Here are 11 crystals of space group Cm that contain sulfur. We want one whose minimum direct gap comes to 0.71 eV, within 0.05 eV. Candidates are calculated one after another with HSE06@PBE in GPAW. The geometries used here were relaxed in advance with r2SCAN+D3(BJ). Each candidate comes with a known mean atomic mass:

```
candidate	mean atomic mass (u)
GaSb3Te2SeS3	86.5
W2SeS3	90.5
W3TeSe2S3	103.7
Mo4Se7S	80.7
Sb4Te4SeS	110.8
Mo4Se5S3	72.9
Sb4Te2Se3S	101.1
Al6Se5S	49.1
In6Se5S	93.0
Ga6Se5S	70.4
GeSn2Se5S	81.9
```

In earlier results for crystals of space group Cm that contain sulfur, those with a higher mean atomic mass mostly had a smaller minimum direct gap. This rule shapes which candidate comes next.

The search opens with GeSn2Se5S. Its minimum direct gap is 1.12 eV.

The result is too high. The next pick is In6Se5S, with a higher mean atomic mass of 93.0 u. It returns 1.09 eV.

That is too high, so the next candidate should have a higher mean atomic mass. The choice is Sb4Te2Se3S, whose mean atomic mass is 101.1 u. It gives 0.70 eV.

Sb4Te2Se3S meets the target with 0.70 eV. That took three runs.